The density of states near the Fermi level across crystals that contain niobium and the choice of a candidate

In this protocol the density of states near the Fermi level of 9 crystals that contain niobium is calculated one crystal after the other with revPBE in FLEUR MaX-R8.1 until one of them reaches 0.9 states/eV per atom within 0.1 states/eV per atom. As a preliminary step, the crystal structures had been relaxed with PBEsol, and these structures were then used unchanged.

The candidates are listed below together with their mean atomic mass, which is known beforehand.

\begin{tabular}{lr}
\hline
candidate & mean atomic mass (u) \\
\hline
NbNiSi2 (Pmmm) & 51.94 \\
NbWMo2 (Heusler) & 117.16 \\
NbRe (Cmme) & 139.56 \\
Ta2NbCN2 (P-6m2) & 82.47 \\
NbMo3N4 (Cmmm) & 54.60 \\
TaNb4N5 (C2/m) & 62.26 \\
Nb3Os (Pm-3n) & 117.24 \\
Ba2TiNbO6 (P4/mmm) & 51.14 \\
NbMo2CN2 (P-6m2) & 54.14 \\
\hline
\end{tabular}

The choice of candidate follows a trend seen in earlier results for crystals that contain niobium: where the mean atomic mass is higher, the density of states near the Fermi level is mostly higher as well. For NbMo2CN2, with which the search opens, the result is 0.3 states/eV per atom. Since the result lies below the target, we turn to a crystal with a higher mean atomic mass, namely NbRe at 139.56 u. It gives 0.8 states/eV per atom. That agrees with the target of 0.9 states/eV per atom closely enough, so this is the crystal in question, and the search stops.